For SrScCu10 (P6/mmm), the mean nearest-neighbour distance is to be brought to 2.515 Å, within 0.004 Å, by choosing the pressure. Calculations with PBE in SIESTA 5.4.2 at different settings settle the question. Here the available settings are 0, 4, 8 and 16 GPa, and results exist for no others.

At 0 GPa, the first run gives a value of 2.564 Å.

The result up to now is too high. It is known that pressure usually brings the atoms closer together, so the setting should be changed in that sense, and we therefore try 4 GPa, obtaining 2.538 Å.

Drawing a straight line through the last two results, we expect the target near 7.5 GPa. We therefore run at 8 GPa, the closest available setting, and obtain 2.513 Å.

Since this lies within the tolerance of the target value, we stop here, having made three runs in total.